We calculate the volume per atom of ZrHfO4 (P2_1/c) with PBEsol in Quantum ESPRESSO at several values of the biaxial strain in the (001) plane until it equals 13.035 Å³ within 0.040 Å³. Runs are possible only at -3, -1.5, 0, +1.5 and +3 %.

At −1.5 %: 12.367 Å³.

The current value is too low. As stretching a crystal usually gives it more volume, +1.5 % is the setting to try next. It gives 12.811 Å³.

A straight line through the last two runs reaches the target near +3.0 %. The nearest available setting, +3 %, gives 13.034 Å³.

The result is close enough to 13.035 Å³, so the search is complete after three runs.